### Screening crystals of space group C2 for a target density

The search covers 13 crystals of space group C2, with the goal of a density of 5.792 g/cm³ within 0.100 g/cm³. One candidate at a time is calculated with r2SCAN+rVV10, run in VASP.

Each candidate's mean atomic mass, which is already available, is given in the table below.

<table>
<tr><th>candidate</th><th>mean atomic mass (u)</th></tr>
<tr><td>Si11Sn</td><td>35.64</td></tr>
<tr><td>TaNb3P4</td><td>72.95</td></tr>
<tr><td>CdGe2SnO7</td><td>44.40</td></tr>
<tr><td>Si11C</td><td>26.75</td></tr>
<tr><td>MgGeSn2N4</td><td>48.80</td></tr>
<tr><td>Li2TaNbO6</td><td>38.37</td></tr>
<tr><td>Sc3Al2InN6</td><td>32.31</td></tr>
<tr><td>ScInSi2O7</td><td>29.81</td></tr>
<tr><td>Si2SnO6</td><td>30.10</td></tr>
<tr><td>AgWP2Se6</td><td>82.75</td></tr>
<tr><td>MgSnP2S6</td><td>39.73</td></tr>
<tr><td>AgMoP2Se6</td><td>73.96</td></tr>
<tr><td>K2TaNbO6</td><td>44.80</td></tr>
</table>

In earlier results for crystals of space group C2, candidates with a higher mean atomic mass have mostly had a higher density. This is used here to narrow the choice. Starting with MgSnP2S6, we obtain 2.904 g/cm³. Since the last result is too low, AgMoP2Se6 is chosen next for its higher mean atomic mass of 73.96 u. The calculation gives 5.147 g/cm³. As the result falls short of the target, we turn to a crystal with a higher mean atomic mass, namely AgWP2Se6 (82.75 u), which yields 5.733 g/cm³. The result falls within the tolerance, so this crystal is the one sought, found after three runs.